## Reaching a set density in Ti3Cu2P6TeO24 (R3) by changing the biaxial strain in the (0001) plane

Target: a density of 3.60 g/cm³ for Ti3Cu2P6TeO24 (R3), with a tolerance of 0.01 g/cm³. We vary the biaxial strain in the (0001) plane and calculate each case with PET-MAD-S 1.6+D3(BJ) in UPET. The settings we can actually compute are -3, -1.5, 0, +1.5 and +3 %, and no others.

Starting from 0 %, we obtain 3.54 g/cm³. The current value is too low, and stretching a crystal usually lowers its density. So the next run uses −3 %. The result is 3.67 g/cm³. Drawing a line through the last two points puts the target near −1.4 %. We take −1.5 %, the closest option, and get 3.60 g/cm³. That is inside the tolerance. No further runs are needed.